To find the pressure at which AlGa3O6 (Cm) has a mean nearest-neighbour distance of 1.8619 Å, within 0.0010 Å, a series of PBE calculations was run in VASP. Runs can be performed at 0, 2.5, 5, 7.5 and 10 GPa, and at no settings in between.

At 2.5 GPa, the first calculation gives a value of 1.8699 Å. At this point the result is too high. It is known that pressure usually brings the atoms closer together. This points the search toward 7.5 GPa, where the value is 1.8555 Å. A linear estimate from the last two results places the target near 5.3 GPa, so the next run is at 5 GPa, the closest available setting. It yields 1.8625 Å. This meets the target of 1.8619 Å within the tolerance, so the search stops after three runs.